Looking among 11 crystals that contain selenium for a minimum direct gap of 5.1 eV within 0.1 eV. Minimum direct gap is calculated for one candidate at a time, with r2SCAN in GPAW. Structures were relaxed beforehand with r2SCAN+D3(BJ).

Candidates and their known mean atomic mass:

```
candidate         mean atomic mass (u)
InSe (R3m)                        96.9
GaTlTeSe (R3m)                   120.2
WSeS (P6_3mc)                     98.3
BiSbTe2Se (P2/m)                 133.0
NbSeSBr2 (C2/m)                   72.7
MoSe2 (P6_3/mmc)                  84.6
H2SeO3 (P1)                       21.5
In2TeSe (P-6m2)                  109.1
Mo2SeS3 (Pm)                      61.2
Al8Te2Se3S3 (Cm)                  50.3
GaInTeSe (R3m)                    97.8
```

In earlier results for crystals that contain selenium, the minimum direct gap is mostly smaller when the mean atomic mass is higher. This is used to pick candidates.

Beginning with Al8Te2Se3S3, the result is 1.6 eV. The value lies below the target, and a candidate with a lower mean atomic mass is taken: H2SeO3 (21.5 u), which gives 5.1 eV. That meets the target. The search ends with this crystal after two runs.